We search among 13 crystals of four elements for one with a minimum direct gap of 1.673 eV within 0.080 eV, computing one candidate at a time with optB88-vdW in CP2K 2026.2. A relaxation with PBE+D3(BJ) precedes these calculations and fixes the structures. For each candidate we already know the mean atomic mass, given below:

<table>
<tr><th>candidate</th><th>structure</th><th>mean atomic mass (u)</th></tr>
<tr><td>ZrHfN2Cl2</td><td>R3m</td><td>61.4</td></tr>
<tr><td>GaInTeSe</td><td>Cm</td><td>97.8</td></tr>
<tr><td>Al2InBN4</td><td>Cm</td><td>29.5</td></tr>
<tr><td>WMo2Se4S2</td><td>Cm</td><td>84.0</td></tr>
<tr><td>WMoTe2Se2</td><td>P3m1</td><td>115.5</td></tr>
<tr><td>W3MoSe4S4</td><td>Pmm2</td><td>91.0</td></tr>
<tr><td>WMoTeS3</td><td>P3m1</td><td>83.9</td></tr>
<tr><td>ZrHf3N4Cl4</td><td>Cm</td><td>68.7</td></tr>
<tr><td>GaIn3TeSe3</td><td>Cm</td><td>97.3</td></tr>
<tr><td>YBiTeO2</td><td>I4mm</td><td>91.5</td></tr>
<tr><td>Al2BAsN4</td><td>Cm</td><td>24.5</td></tr>
<tr><td>ScAsTeSe2</td><td>R3m</td><td>81.1</td></tr>
<tr><td>ZrHfSnSe6</td><td>P3m1</td><td>95.8</td></tr>
</table>

Among crystals of four elements, a higher mean atomic mass has mostly gone together with a smaller minimum direct gap in earlier results, and the search makes use of this.

We begin with GaIn3TeSe3 and find 0.272 eV. This is too low, so we take a crystal with a lower mean atomic mass next: Al2InBN4, whose mean atomic mass is 29.5 u. It gives 1.745 eV. This crystal is the one the search looks for, and the search ends after two runs.